Among 10 crystals that contain nickel, the one with a mean nearest-neighbour distance of 2.500 Å, within 0.020 Å, was sought. The mean nearest-neighbour distance was calculated for one candidate at a time at the PBE level with GPAW.

The table below summarizes the mean atomic mass of the candidates, which was known prior to the search.

| candidate | mean atomic mass (u) |
|---|---|
| Ni2PdPtGe4 (Pm) | 88.68 |
| NiRuBi2 (P-3m1) | 144.43 |
| Ni2SiGe (Pm) | 54.53 |
| ScNi2 (cubic Laves) | 54.11 |
| Y2Ni3PCl (R3m) | 60.05 |
| MgNiO2 (R-3m) | 28.75 |
| TiNiSi2Ge2 (F222) | 51.33 |
| BaNiSnTe4 (I-4) | 117.88 |
| YNiCu (Imma) | 70.38 |
| Ni2PtSi6 (P-3m1) | 53.44 |

Candidates were selected with the help of earlier results for crystals that contain nickel, which show that a higher mean atomic mass mostly coincides with a larger mean nearest-neighbour distance.

1. The first candidate was Ni2SiGe, for which a mean nearest-neighbour distance of 2.366 Å was obtained.
2. The value being below the target, the next candidate was YNiCu, which has a higher mean atomic mass (70.38 u). It gave 2.723 Å.
3. Fitting a straight line to the last two results pointed to a mean atomic mass of about 60.48 u. Next was Y2Ni3PCl, with 60.05 u, the nearest available. Result: 2.392 Å.

The search did not yield the wanted crystal. According to the rule followed and the results collected, its mean atomic mass should lie between 60.05 u and 70.38 u. No candidate that remains untried has a mean atomic mass in this interval. The closest result was obtained for Y2Ni3PCl, for which 2.392 Å was computed.